Adjusting biaxial strain in the (11-20) plane to reach a chosen volume per atom in Zn2TeSe (P3m1)

Goal for Zn2TeSe (P3m1): find the biaxial strain in the (11-20) plane that gives a volume per atom of 26.814 Å³, to within 0.040 Å³. Runs are done in VASP 6.6.1 at the PBE level. The available settings are -0.75, 0, +0.75 and +1.5 %, and no others can be run.

Starting at 0 %, the calculation gives 26.558 Å³. Current value too low. As stretching a crystal usually gives it more volume, +0.75 % is the setting to try now. It gives 26.812 Å³. This meets the target of 26.814 Å³. Search ends.